Target: a density of 5.76 g/cm³ for Ba2SrTi3O9 (Cm), within 0.01 g/cm³. The setting varied is biaxial strain in the (001) plane, and each run uses PBEsol in VASP 6.6.1. The choice of setting is confined to 0, +0.75, +1.5 and +2.25 %.

A first run at +2.25 % yields 5.60 g/cm³. With the result too low and given that stretching a crystal usually lowers its density, the search moves to +1.5 %: 5.65 g/cm³. By a linear estimate the target lies at about -0.15 %. The nearest setting is 0 %, and it returns 5.76 g/cm³. The result is close enough to the target, and no further runs are needed.

Table of runs, in order of execution:

```
strain (%)	density (g/cm³)
2.25	5.60
1.5	5.65
0	5.76
```